Among 9 magnesium vacancies in crystals that contain tellurium, the one with a defect formation energy of 3.863 eV, within 0.030 eV, was sought. The defect formation energy was calculated for one candidate at a time at the r2SCAN level with VASP. The following table lists the candidates together with their outward shift of the neighbours, taken from earlier calculations.

\begin{tabular}{lrrr}
\hline
candidate & crystal structure & defect & mean outward shift of neighbours (Å) \\
\hline
MgTe & P6\_422 & Mg vacancy, cell of 23 atoms & 0.031 \\
Mg6TeSe3S2 & P3m1 & Mg vacancy (next to 3 Se and 1 Te), cell of 47 atoms & -0.071 \\
MgHgTe2 & R3m & Mg vacancy, cell of 27 atoms & -0.203 \\
Mg5Te3Se2 & C2/m & Mg vacancy (site 3 of 3), cell of 39 atoms & 0.068 \\
Mg2TeSe & Pmn2\_1 & Mg vacancy (next to 1 Se and 3 Te), cell of 31 atoms & -0.308 \\
Mg2CdHgTe4 & Pm & Mg vacancy (site 1 of 2), cell of 31 atoms & -0.193 \\
MgHgTeSe & R3m & Mg vacancy, cell of 27 atoms & -0.015 \\
MgCdTe2 & P3m1 & Mg vacancy, cell of 35 atoms & -0.126 \\
Mg3Te2Se & I-4m2 & Mg vacancy (next to 2 Se and 2 Te), cell of 29 atoms & -0.299 \\
\hline
\end{tabular}

The choice of the next candidate was based on earlier results for magnesium vacancies in crystals that contain tellurium, according to which a larger outward shift of the neighbours is mostly accompanied by a lower defect formation energy.

1. For the Mg vacancy in MgCdTe2, the first candidate, the defect formation energy was calculated as 4.229 eV.
2. This result is too high, so a crystal with a larger outward shift of the neighbours was chosen next: the Mg vacancy in MgHgTeSe, whose outward shift of the neighbours is -0.015 Å. It gave 3.846 eV.

This crystal is therefore the one that was sought, and the search was ended.